Runs with HSE06 in the unnamed code are used to find a crystal with a longitudinal speed of sound of 7.03 km/s, within 0.20 km/s. There are 10 crystals of three elements to choose from, and they are calculated one at a time.

Earlier calculations give the mean nearest-neighbour distance for every candidate. They are listed below.

```
candidate         structure  mean nearest-neighbour distance (Å)
GaNi5P               P4/mmm                                 2.29
AgAsN2                I-42d                                 1.94
CdPbSe2              P4/mmm                                 2.97
CaGeO3     cubic perovskite                                 2.02
NbWMo2                F-43m                                 2.75
Al2CdTe4              P-42m                                 2.67
TaMo2N3                 R32                                 2.18
NbAl5Co4             P4/mmm                                 2.48
Ti2N2O               Cmc2_1                                 1.84
Mg2Cd3S5              I-4m2                                 2.49
```

The choice of candidates is guided by earlier results. For crystals of three elements, those with a larger mean nearest-neighbour distance mostly have a lower longitudinal speed of sound.

Candidate 1 is NbAl5Co4, with a longitudinal speed of sound of 7.63 km/s. The result is too high. So the search turns to a larger mean nearest-neighbour distance. The choice is Al2CdTe4, at 2.67 Å. Its result is 3.37 km/s. A linear estimate gives about 2.51 Å for the mean nearest-neighbour distance. Among the remaining crystals, Mg2Cd3S5 at 2.49 Å is nearest. It gives 4.78 km/s. This search found no crystal that meets the target of 7.03 km/s. After three runs, the expected mean nearest-neighbour distance lies between 2.48 Å and 2.49 Å. None of the candidates not yet tried has a value there. The closest result came from NbAl5Co4, at 7.63 km/s.